### How to find the biaxial strain in the (001) plane that gives Nb2AsP (Imm2) a wanted mean nearest-neighbour distance

Here we search for the biaxial strain in the (001) plane that gives Nb2AsP (Imm2) a mean nearest-neighbour distance of 2.5659 Å, with a tolerance of 0.0010 Å, by running PBE calculations in VASP. Runs are available at -2.25, -1.5, -0.75 and 0 % and at no other settings.

Starting at 0 %, the calculation returns 2.5727 Å. The result is too high, and stretching a crystal usually moves its atoms apart. Following that, we choose −1.5 % for the next run and obtain 2.5583 Å. The straight line through our last two points crosses the target near −0.71 %. Running at −0.75 %, the closest setting, gives 2.5652 Å. This is within the tolerance of the target, so the search ends here after three runs.

To close this part, the following table gathers all the runs in the order they were carried out.

| strain (%) | mean nearest-neighbour distance (Å) |
|---|---|
| 0 | 2.5727 |
| −1.5 | 2.5583 |
| −0.75 | 2.5652 |